# The biaxial strain in the (001) plane at which Li2CuSb (F-43m) reaches a target mean nearest-neighbour distance

At which biaxial strain in the (001) plane does the mean nearest-neighbour distance of Li2CuSb (F-43m) come to 2.725 Å, within 0.001 Å? We determine this with PBEsol in VASP. Calculations are possible at -1, 0, +1 and +2 % and at no intermediate or further settings.

The first run, at 0 %, gives 2.708 Å. The value so far is too low. Since stretching a crystal usually moves its atoms apart, the next run moves to +1 %, which gives 2.716 Å. The last two runs, joined by a straight line, point to about +2.1 %. At +2 %, the nearest available setting, the result is 2.725 Å. With this value inside the tolerance, no further run is needed.